The aim is a crystal with a density of 5.3 g/cm³, within 0.2 g/cm³, chosen from 12 crystals of two elements. Candidates are calculated one by one with PET-MAD-S 1.6 in UPET. The following table gives the mean atomic mass of the candidates, which is known beforehand.

```json
[
  {"candidate": "ZrS2", "structure": "fluorite", "mean atomic mass (u)": 51.8},
  {"candidate": "SnSb", "structure": "P4/mmm", "mean atomic mass (u)": 120.2},
  {"candidate": "Nb3Al", "structure": "Fm-3m", "mean atomic mass (u)": 76.4},
  {"candidate": "PbCl2", "structure": "rutile", "mean atomic mass (u)": 92.7},
  {"candidate": "CaCu2", "structure": "I4/mmm", "mean atomic mass (u)": 55.7},
  {"candidate": "NbSe", "structure": "NiAs type", "mean atomic mass (u)": 85.9},
  {"candidate": "GaAs", "structure": "R-3m", "mean atomic mass (u)": 72.3},
  {"candidate": "Si5Ge3", "structure": "Amm2", "mean atomic mass (u)": 44.8},
  {"candidate": "CuSe", "structure": "wurtzite", "mean atomic mass (u)": 71.3},
  {"candidate": "MoGe2", "structure": "I4/mmm", "mean atomic mass (u)": 80.4},
  {"candidate": "TaAl3", "structure": "P4/mmm", "mean atomic mass (u)": 65.5},
  {"candidate": "LuBi", "structure": "rock salt", "mean atomic mass (u)": 192.0}
]
```

Earlier results tell me that, for crystals of two elements, the density mostly follows the mean atomic mass. This guides which candidate I try next. I start with NbSe, whose density comes out at 8.1 g/cm³. That is too high, so I turn to a crystal with a lower mean atomic mass: Si5Ge3, at 44.8 u. It gives 3.5 g/cm³. A linear estimate from the last two runs gives a mean atomic mass of about 60.9 u. The closest candidate still available is TaAl3, at 65.5 u, and it comes out at 6.7 g/cm³. Drawing a straight line through the two latest points, I expect the target at a mean atomic mass of about 56.4 u. I take CaCu2, at 55.7 u, the nearest one left, and obtain 5.2 g/cm³. The result lies within the tolerance of the target, which makes this the crystal I wanted.